At which share of Co replaced by Ru does the volume per atom of CoSi2 (fluorite) come to 13.1 Å³, within 0.1 Å³? This is determined by calculations with PBEsol in VASP. Runs can only be made at the following settings: 0, 25, 50, 75 and 100 %.

A first run at 50 % gives a value of 13.6 Å³.

Too high. With one point the trend is unknown, so 0 % is tried next, giving 12.5 Å³.

The last two runs, joined by a straight line, point to roughly 27 %. Run at 25 %: 13.1 Å³.

That meets the target of 13.1 Å³ within the set tolerance, so no further runs are needed.